Aim: find the pressure at which SrNi2Ge2 (I4/mmm) has a mean nearest-neighbour distance of 2.527 Å, within 0.003 Å. Method: PBE, run in VASP 6.6.1. Calculations are limited to 0, 3, 6 and 9 GPa.

At 0 GPa, the first calculation gives 2.569 Å. So far the result is too high. It is known that pressure usually brings the atoms closer together. The search therefore moves to 6 GPa, which gives 2.528 Å. The run at 6 GPa gives 2.528 Å, which meets the target of 2.527 Å.